To find the pressure that gives ZnO (zinc blende) a maximum zone-centre phonon frequency without LO shift of 417 cm⁻¹ within 2 cm⁻¹, I ran PBEsol calculations in VASP. The setup allows runs at 0, 1.5, 3 and 6 GPa and at no other settings.

The first run, at 1.5 GPa, gives 393 cm⁻¹.

Too low. One point does not tell which way to move, so the next run is at 3 GPa and gives 401 cm⁻¹.

From a straight line through the last two points, the target falls at about 6.0 GPa. At 6 GPa, the nearest setting, the result is 416 cm⁻¹.

That is close enough to 417 cm⁻¹, so no further runs are needed.